### A search among films with (11-20) faces for a chosen surface energy

Calculations with r2SCAN in VASP were made one candidate at a time to find which of 8 films with (11-20) faces had a surface energy of 0.90 J/m², with a tolerance of 0.09 J/m². For each candidate, the mean nearest-neighbour distance was available from previous calculations, as the table shows.

| candidate | crystal structure | film | mean nearest-neighbour distance (Å) |
|---|---|---|---|
| HfWC(11-20) | P3m1 | 4.6 Å | 2.0979 |
| NaTaN2(11-20) | R-3m | 4.7 Å | 2.1259 |
| Ga2AsN(11-20) | R3m | 5.4 Å | 2.0400 |
| YB2(11-20) | P6/mmm | 11.5 Å | 2.0729 |
| TaMoCN(11-20) | P-6m2 | 7.3 Å | 2.0610 |
| Zn4HgTe5(11-20) | R3m | 8.7 Å | 2.6221 |
| AlGaAsP(11-20) | P3m1 | 7.9 Å | 2.3582 |
| PdSe(11-20) | NiAs type | 3.8 Å | 2.4820 |

Earlier results for films with (11-20) faces had shown that those with a larger mean nearest-neighbour distance mostly had a lower surface energy, and this guided the choice.

The first candidate was PdSe(11-20), whose surface energy came out at 0.45 J/m².

This was too low, so a crystal with a smaller mean nearest-neighbour distance was taken next: AlGaAsP(11-20), whose mean nearest-neighbour distance was 2.3582 Å. It gave 0.76 J/m².

As the value was below the target, HfWC(11-20) was calculated next, having a smaller mean nearest-neighbour distance, 2.0979 Å. It gave 3.06 J/m².

Too high a value led to NaTaN2(11-20), whose mean nearest-neighbour distance of 2.1259 Å was larger. The calculation gave 2.29 J/m².

At this stage the search was ended, having found no crystal that met the requirement. The guiding rule, applied to the results so far, called for a mean nearest-neighbour distance between 2.1259 Å and 2.3582 Å. The untried candidates were examined and none lay within those bounds. AlGaAsP(11-20) had given the nearest result, with 0.76 J/m².